## Choosing the pressure for a set volume per atom in Ba2ZrTiO6 (Fm-3m)

The task is to find the pressure at which Ba2ZrTiO6 (Fm-3m) has a volume per atom of 13.18 Å³, within 0.03 Å³. The calculations use rigid-ion Morse in LAMMPS. The available settings are limited to 0, 2.5, 5, 7.5 and 10 GPa.

The search starts at 0 GPa. The result is 13.71 Å³. So far the value is too high. It is known that pressure lowers the volume per atom. This points to 5 GPa as the next setting. The result is 13.34 Å³.

Joined by a straight line, the last two runs reach the target at about 7.2 GPa. So the next run is at 7.5 GPa, the nearest setting available. It gives 13.17 Å³. This meets the target of 13.18 Å³. The search took three runs.